# Matching a wanted density across crystals that contain sulfur

Which of 12 crystals that contain sulfur has a density of 3.467 g/cm³, within 0.200 g/cm³? We calculate the density for one candidate at a time, with PBE+D3(BJ) in VASP.

The mean atomic mass needs no new calculation. The table shows it for each candidate.

\begin{tabular}{lrr}
\hline
candidate & structure & mean atomic mass (u) \\
\hline
HfW2MoSe4S4 & Pm & 90.5 \\
K4PbCS & R3m & 58.2 \\
Mo2Se3S & P-6m2 & 76.8 \\
ZrPt3Se2S6 & P3m1 & 85.6 \\
TiS2 & CdI2 type & 37.3 \\
Hf4Te2Se3S3 & Pm & 108.5 \\
VReMo2S8 & Pmm2 & 57.1 \\
As3Se2S & P-3m1 & 69.1 \\
Mo2SeS3 & Cm & 61.2 \\
Hf2TiSnS8 & Cm & 65.0 \\
Zr2HfSnS8 & Cm & 61.3 \\
NbPtSe2S2 & P2/m & 85.0 \\
\hline
\end{tabular}

For crystals that contain sulfur, earlier results link the two properties: when the mean atomic mass is higher, the density is mostly higher. We choose candidates with this in mind.

The search begins with NbPtSe2S2, at a density of 6.921 g/cm³. We need a lower value, so we move to a lower mean atomic mass. TiS2 has 37.3 u and gives 3.462 g/cm³. This is within the tolerance of the target, and the search stops after two runs.